## The biaxial strain in the (0001) plane at which Ge3Sn (P6_3mc) reaches a given strain normal to the plane

This part of the data set asks at which biaxial strain in the (0001) plane the strain normal to the plane of Ge3Sn (P6_3mc) reaches 0.62 %, within 0.06 %. The answer comes from calculations with MACE-MPA-0 in MACE. The settings covered by the runs are -1, -0.5, +0.5 and +1 %. No other settings can be checked with this data.

Starting at −0.5 %, the calculation gives 0.29 %. The value so far is too low. Since a crystal that is stretched in a plane usually gets thinner across it, the next run uses −1 %, which gives 0.59 %. The result is within the tolerance, so the search stops here.